Goal: find the pressure at which ZnPbTe2 (I4/mcm) has a mean nearest-neighbour distance of 2.80 Å within 0.01 Å, using CHGNet 0.3.0 calculations in the chgnet package. At settings other than 0, 2, 4 and 8 GPa, no runs can be done.

The search begins at 0 GPa, with a result of 2.88 Å. It is known that pressure usually brings the atoms closer together. With the current value too high, that points to 4 GPa, and the run there gives 2.83 Å. Following a straight line through the last two runs leads to about 6.4 GPa. At 8 GPa, nearest to that, the result is 2.80 Å. This falls within the tolerance, so the search for 2.80 Å ends with three runs.